Dependence of the volume per atom of MoSnSe4 (P2_1/m) on share of Se replaced by S

The aim is to find the share of Se replaced by S at which the volume per atom of MoSnSe4 (P2_1/m) reaches 20.6 Å³, within 0.1 Å³. This is determined by calculations with PBE+D3(BJ) in VASP 6.6.1. Calculations are available only at 0, 12.5, 50, 75 and 100 %.

The search was started at 0 %, where a value of 22.6 Å³ was obtained. A value that was too high was obtained with the first run, which used an extreme setting. Settings on one side only are left to be tried. 50 % was run next and yielded 21.3 Å³. A straight line through the last two runs reaches the target at about 77 %. The nearest available setting, 75 %, gave 20.6 Å³. The target of 20.6 Å³ is thereby met within the tolerance, and the search was stopped.

The sequence of runs is reproduced in the table that follows.

```
share replaced (%)  volume per atom (Å³)
0                                   22.6
50                                  21.3
75                                  20.6
```